**Finding the biaxial strain in the (001) plane that gives MgHgS2 (P-4m2) a chosen mean nearest-neighbour distance**

The aim is to find the biaxial strain in the (001) plane at which MgHgS2 (P-4m2) has a mean nearest-neighbour distance of 2.495 Å, within 0.001 Å. Each run is a PBE calculation in VASP 6.6.1. The search is limited to the settings -2, -1, 0, +1 and +2 %, since runs are possible there and nowhere else.

The search starts at 0 %. The result is 2.500 Å.
So far the result is too high. It is known that stretching a crystal usually moves its atoms apart. This points to −2 % as the next setting, which gives 2.490 Å.
Drawing a straight line through the last two results puts the target near −1.0 %. The next run is at −1 %, the nearest setting available, and gives 2.495 Å.
That meets the target within the tolerance, so the search finishes with three runs.